For Al4As3P (I-42m) we are looking for the share of As replaced by Sb that gives a lattice parameter c of 11.55 Å, with a tolerance of 0.03 Å. The calculations use MACE-MPA-0 in MACE 0.3.16. Keep in mind that runs are possible only at 0, 33.3, 66.7 and 100 %, and at no other setting.

First we try 66.7 %. The result is 11.73 Å. The result is too high, and we need a second point to know which way to move. At 0 % we get 11.32 Å.

A straight line through the two most recent points crosses the target at about 37 %. Running at the nearest setting, 33.3 %, gives 11.54 Å. That is within the tolerance, and the search stops after three runs.